Among 10 crystals with the antifluorite structure, one with a minimum optical phonon frequency of 242.78 cm⁻¹, within 8.00 cm⁻¹, was sought. Candidates were calculated one after another with PET-OMAD-S, using UPET 0.3.1.

The candidates are listed below with their known mean atomic mass.

\begin{tabular}{lr}
\hline
candidate & mean atomic mass (u) \\
\hline
Ga2Pd & 81.96 \\
Na2O & 20.66 \\
Al2Pt & 83.01 \\
Li2S & 15.31 \\
Li2Te & 47.16 \\
Ag2Sn & 111.48 \\
In2Cd & 114.02 \\
Li2Se & 30.95 \\
In2Pt & 141.57 \\
Mg2Sn & 55.77 \\
\hline
\end{tabular}

Earlier results for crystals with the antifluorite structure showed that those with a higher mean atomic mass mostly had a lower minimum optical phonon frequency, and this guided the choice of candidates.

The search began with In2Pt, which gave 134.90 cm⁻¹.

Since the value fell short of the target, the next candidate was Al2Pt, with a lower mean atomic mass of 83.01 u. Its result was 239.51 cm⁻¹.

The crystal therefore met the requirement, and the search stopped here.